# Finding the biaxial strain in the (001) plane that gives BaSn2PbO6 (Amm2) a chosen mean nearest-neighbour distance

For BaSn2PbO6 (Amm2), we want the biaxial strain in the (001) plane that gives a mean nearest-neighbour distance of 2.1661 Å within 0.0007 Å. Calculations with PBEsol in GPAW 26.7.0 settle this. Keep in mind that runs can be done only at -1, -0.5, 0, +0.5 and +1 %.

The first run, at +1 %, gives 2.1719 Å. Because stretching a crystal usually moves its atoms apart, a value that is too high calls for 0 % next. This run gives 2.1662 Å. This meets the target of 2.1661 Å within the tolerance, so no further runs are needed. In total the search took two runs.